Among 12 crystals that contain hafnium, one with an effective electron mass of 0.709 mₑ is sought. The tolerance is 0.020 mₑ. Calculations run one by one with SIESTA 5.4.2 and PBEsol+U. Relaxation of the structures was done separately, with PBEsol.

The band gap of every candidate is known from earlier calculations. It is listed below.

```
candidate	structure	band gap (eV)
HfTiPb2O6	I4mm	2.3
ZrHf2SiO8	I-4m2	4.1
Hf2SiSnO8	I-4m2	3.5
Mg2HfTiO6	P4/mmm	0.7
HfTiGe2O6	P4/mmm	1.1
ZrHfPb2O6	I4mm	2.1
HfTiPb2O6	Imm2	2.6
Sr2ZrHfO6	Amm2	3.5
HfSi3O8	C2	5.4
HfTiPb2O6	Pmm2	2.3
HfSnPb2O6	I4mm	2.3
Hf2TiSiO8	I-4m2	4.0
```

Earlier results for crystals that contain hafnium show a trend. Those with a larger band gap mostly have a larger effective electron mass. This guides the choice of candidate.

1. Candidate one is Hf2SiSnO8. The calculated value is 0.542 mₑ.
2. The target is higher. Hence ZrHf2SiO8 is tried, whose band gap is larger at 4.1 eV. Its value is 0.588 mₑ.
3. The value is too low. The search moves to a larger band gap. For HfSi3O8, with 5.4 eV, the result is 0.695 mₑ.

This crystal is the one that was looked for.